Finding the biaxial strain in the (001) plane at which Sr3HfRuO7 (I4mm) reaches a target volume per atom

We look for the biaxial strain in the (001) plane that brings the volume per atom of Sr3HfRuO7 (I4mm) to 14.54 Å³ (tolerance 0.02 Å³), calculating with PBE in VASP 6.6.1. Only a fixed set of settings can be run here: -0.8, 0, +0.8 and +1.6 %.

We start at -0.8 % and get 14.08 Å³. So far the result is too low. We know that stretching a crystal usually gives it more volume. That points to +0.8 %, which gives 14.39 Å³. Drawing a straight line through the last two results gives roughly +1.57 %. The nearest setting we can use is +1.6 %, and it gives 14.54 Å³. Close enough to the target of 14.54 Å³. The search ends after three runs.